Using r2SCAN+rVV10 in VASP, candidates among 10 crystals that contain indium are calculated one by one until one has a band gap within 0.09 eV of 0.36 eV. The crystal structures were relaxed beforehand with another method, PBE. Each candidate's mean atomic mass is listed here:

```
candidate   structure  mean atomic mass (u)
In2SbN           R-3m                    91
In2AsP         Pmn2_1                    84
AlGa3InP5         R3m                    51
GaInN2             Pm                    53
GaIn2Sb2P        Imm2                    96
ScAlInN3           Cm                    38
LuInO3           C2/m                    68
ScInSe3            Cm                    79
AlIn5Sb4P2       P3m1                    96
InCuO2       P6_3/mmc                    53
```

Among crystals that contain indium, a higher mean atomic mass has mostly gone with a smaller band gap in earlier results, so the search uses this as a guide.

First comes AlGa3InP5. Its band gap is 1.50 eV.

To bring the value down, ScInSe3 is taken next, since its mean atomic mass is higher (79 u). The result is 0.91 eV.

Since the value is too high, the search moves to a higher mean atomic mass. The choice is In2SbN (91 u), which gives 0.00 eV.

By a linear estimate from the last two results, the target lies at a mean atomic mass near 86 u. Closest among the rest is In2AsP, at 84 u, which gives 0.31 eV.

In2AsP meets the target with 0.31 eV, after four runs.